The task for AlInBiAs (R3m) is to find the thickness of a film with (11-20) faces that brings its ionisation energy to 4.79 eV, within 0.01 eV, using r2SCAN calculations in VASP 6.6.1. Only 6.7, 11.2, 15.6 and 20.1 Å are available as settings for the runs.

At 15.6 Å, the first calculation returns 4.74 eV.

This falls short of the target, but a single result does not fix the direction, so the second calculation is placed at 6.7 Å. It comes out at 4.87 eV.

Results at 6.7 Å and 15.6 Å fall on either side of the target, so the search moves to 11.2 Å, between them, and gets 4.78 eV.

Close enough to 4.79 eV. Done after three runs.